**Tuning the film height of GeSe (single layer) by biaxial strain in its plane**

For GeSe (single layer), which biaxial strain in its plane gives a film height of 2.67 Å, within 0.01 Å? Each run is a PBEsol calculation in GPAW. Runs can be made only at -2, -1, 0, +1 and +2 %. Settings in between cannot be run.

A first calculation at 0 % yields 2.65 Å.

This is too low. One run does not show the direction. A second run at +1 % gives 2.63 Å.

Draw a straight line through the last two results. It meets the target at roughly −1.0 %. Next run: −1 %, giving 2.67 Å.

The tolerance is met. The search stops here.